Aim: find the share of H replaced by O at which ZrH2 (fluorite) has a volume per atom of 11.1 Å³, within 0.1 Å³. Calculations with MACE-MPA-0 in MACE. Runs can be set up at 0, 12.5, 50, 75 and 100 %. Intermediate settings are not possible.

First run at 50 %: 10.3 Å³. Too low. One run does not show which way to go, so a second run at 100 %: 11.4 Å³.

The last two runs, joined by a straight line, put the target near 86 %. At 75 %, the nearest setting, the result is 11.0 Å³. That meets the target 11.1 Å³ within tolerance. Search stopped after three runs.